The search concerns 10 crystals of space group I4/mmm. The aim is to find one with a density of 5.011 g/cm³ ± 0.200 g/cm³, calculating the candidates one at a time with PET-MAD-S 1.6 in UPET 0.3.1.

For all candidates, the mean atomic mass is known in advance. The values are as follows.

| candidate | mean atomic mass (u) |
|---|---|
| Rb2CdI2Cl2 | 87 |
| Sn4PbTe5 | 132 |
| K2Na3Cl5 | 32 |
| LiAg3 | 83 |
| K2Na3F5 | 24 |
| Li3AuBr4 | 67 |
| SrLaBi | 145 |
| Cs2InAgCl2F4 | 64 |
| Ti2Ag | 68 |
| LaRu2P2 | 81 |

For crystals of space group I4/mmm, earlier results indicate that the density is mostly higher where the mean atomic mass is higher. This serves as a guide.

For the first candidate, Cs2InAgCl2F4, the calculated density is 4.538 g/cm³. This is too low, so a crystal with a higher mean atomic mass is next: Ti2Ag, with 68 u. It gives 6.584 g/cm³. The result exceeds the target. The next candidate should have a lower mean atomic mass, and Li3AuBr4, at 67 u, is chosen. It yields 5.040 g/cm³. The result matches the target of 5.011 g/cm³ within the tolerance. This crystal is the one looked for.